I want to know at which biaxial strain in the (001) plane the in-plane stress of Cs2LiSbI6 (Fm-3m) reaches −0.37 GPa, within 0.05 GPa. I answer this with r2SCAN calculations in the unnamed plane-wave code. The available runs cover -1.5, -0.75, +0.75 and +1.5 % and nothing in between.

My first calculation is at +0.75 %. It gives 0.18 GPa. At this point the value was too high, and it is known that more stretching needs more tensile stress. Following that, I tried −1.5 %, which gave −0.46 GPa. The target lies between the results at −1.5 % and +0.75 %, so I run −0.75 %, between them. It gives −0.21 GPa. The search ends without a match. The target, −0.37 GPa, falls between the results for the neighbouring settings −1.5 % and −0.75 %, and neither of them is close enough. I list −1.5 % as the nearest, with −0.46 GPa. Interpolating linearly between the two, I would expect the target at about −1.23 %.